Here we go through 9 yttrium-doped crystals that contain oxygen, calculating the change in volume per atom of one at a time with PBEsol in GPAW 26.7.0, until one reaches 0.9 % within 0.2 %. From earlier calculations, the candidates have the following distances to the site's neighbours.

| candidate | crystal structure | defect | mean distance to neighbours (Å) |
|---|---|---|---|
| ZrO2 | Ccce | Y-doped, +2% biaxial strain in the (110) plane, cell of 24 atoms | 2.27 |
| LaCuO2 | R-3m | Y-doped, cell of 32 atoms | 2.30 |
| ZnCdO2 | P3m1 | Y-doped, cell of 36 atoms | 2.15 |
| La2SO2 | P-3m1 | Y-doped, cell of 30 atoms | 2.27 |
| Ba2H3NO6 | P-62m | Y-doped, cell of 24 atoms | 2.59 |
| La2O3 | P-3m1 | Y-doped, cell of 30 atoms | 2.41 |
| LaCO | C2/m | Y-doped, cell of 24 atoms | 2.29 |
| Zr3HfO8 | Pmm2 | Y-doped, cell of 24 atoms | 2.24 |
| Zr3GeO8 | I-42m | Y-doped, cell of 24 atoms | 2.30 |

Among yttrium-doped crystals that contain oxygen, a larger distance to the site's neighbours has in earlier results mostly gone with a smaller change in volume per atom, and we use this to pick the next candidate.

The search begins with Y-doped LaCO. Its calculated change in volume per atom is −2.4 %. The result is below the target. Next is Y-doped ZnCdO2, with a smaller distance to the site's neighbours of 2.15 Å, which gives 2.5 %. A straight line through the last two results puts the target at a distance to the site's neighbours of about 2.20 Å. Of the crystals left, Y-doped Zr3HfO8 comes nearest, at 2.24 Å, and gives 2.1 %. This is too high, so we go to a crystal with a larger distance to the site's neighbours: Y-doped ZrO2, whose distance to the site's neighbours is 2.27 Å. It gives 0.8 %. So this is the crystal that matches the target of 0.9 %, and the search ends.